The task is to find the share of N replaced by C at which the gap between filled and empty levels of NaLiSi2Ge2N6 (Cm) reaches 2.29 eV, to within 0.06 eV. Calculations with HSE06@PBE in GPAW are used to answer it. The crystal structures were relaxed beforehand with PBE. Runs are limited to 0, 5.56, 8.33 and 16.67 %, and no intermediate settings are available.

The first run, at 8.33 %, gives 2.11 eV. That is too low. To establish the direction, a second run at 5.56 % was made, giving 2.25 eV. That lies within tolerance, and no further runs are needed.